## Search among crystals that contain oxygen for a target shear modulus

I looked among 11 crystals that contain oxygen for a shear modulus of 100 GPa, within 3 GPa. The shear modulus was calculated for one candidate after another, with MACE-MPA-0 in MACE 0.3.16. Values of the formation energy from earlier calculations are available for all candidates. They are listed here.

| candidate | structure | formation energy (eV/atom) |
|---|---|---|
| BaSrZrRuO6 | Cm | -2.52 |
| Na2Li2TaNb3O12 | R3 | -2.66 |
| Ba2LiBrO6 | Fm-3m | -1.54 |
| Ca4Se3SO12 | Pm | -2.10 |
| Ba3ZrPb2O9 | P4/mmm | -2.35 |
| Mg4SiGeO8 | F-43m | -2.69 |
| AlGaCu2O4 | C2/m | -1.82 |
| BaPbSO2 | P4/mmm | -1.40 |
| Mg2Zn3CdO6 | Pm | -1.82 |
| Al2Cd3O6 | R3m | -1.87 |
| Lu2Ti2O7 | Fd-3m | -3.51 |

I relied on a trend seen in earlier results for crystals that contain oxygen: where the formation energy is higher, the shear modulus mostly falls.

1. My first calculation was for Mg2Zn3CdO6. The result is 60 GPa.
2. The result lies below the target, so the next candidate was Mg4SiGeO8, with a lower formation energy of -2.69 eV/atom. Its result is 101 GPa.

This crystal is the one I was looking for.